## Choice of a crystal with a prescribed ionisation energy from films with (10-10) faces

The question here is which of 10 films with (10-10) faces has an ionisation energy of 9.888 eV, within 0.200 eV. I calculated the ionisation energy for one candidate at a time with PBE in CP2K. Before these calculations, I relaxed the crystal structures with PBEsol. Earlier calculations provide the following values of the band gap for the candidates.

```
candidate	crystal structure	film	band gap (eV)
Pb3Te2Se(10-10)	P-3m1	11.6 Å	0.4
LuF3(10-10)	P-3m1	6.7 Å	6.8
AlF3(10-10)	R-3c	4.3 Å	6.4
SiC(10-10)	wurtzite	16.0 Å, H-capped	2.6
GaF3(10-10)	R-3c	4.3 Å	4.3
LiBr(10-10)	wurtzite	3.6 Å	5.4
CdS(10-10)	wurtzite	10.7 Å	1.5
PtTe2(10-10)	CdI2 type	3.5 Å	0.4
HgSe(10-10)	P3_121	6.1 Å	0.8
AlN(10-10)	wurtzite	13.5 Å	2.8
```

Earlier results show a tendency among films with (10-10) faces: a larger band gap mostly goes with a higher ionisation energy. This served as a guide for the choice.

I began with SiC(10-10), which gave 4.939 eV. As the result was below the target, the next candidate needed a larger band gap. AlF3(10-10), with 6.4 eV, gave 10.011 eV. That places the crystal within the tolerance, and the search among the candidates ended there.